For TaGaAs2Br2 (Pm), the pressure is varied until the lattice parameter a is 5.85 Å within 0.01 Å. All runs use PBE+D3(BJ) in GPAW. No settings other than 0, 0.5, 1 and 1.5 GPa are available for runs.

A first run at 1 GPa yields 5.78 Å.

So far the result is too low, and because pressure usually shortens the lattice parameters, the search moves to 0.5 GPa: 5.81 Å.

A straight line through the last two runs reaches the target at about −0.17 GPa. The nearest available setting, 0 GPa, gives 5.85 Å.

This is within the tolerance. The search is complete after three runs.